Finding the pressure at which Si (diamond) reaches a set change in volume per atom

The question is at which pressure the change in volume per atom of Si (diamond) comes to -2.1 %, within 0.3 %. The runs use PET-OMAD-S in UPET. Calculations can be done at 2, 4, 6 and 8 GPa and at no other setting.

The search starts at 6 GPa. The result is -5.8 %. The value is too low. One run does not show the direction. A second run at 8 GPa gives -7.4 %.

Drawing a straight line through the last two results points to about 1.4 GPa. The next run is at 2 GPa, the nearest possible. It gives -2.1 %. This is close enough. The search stops.

The table lists all runs in the order in which they were made.

| pressure (GPa) | change in volume (%) |
|---|---|
| 6 | -5.8 |
| 8 | -7.4 |
| 2 | -2.1 |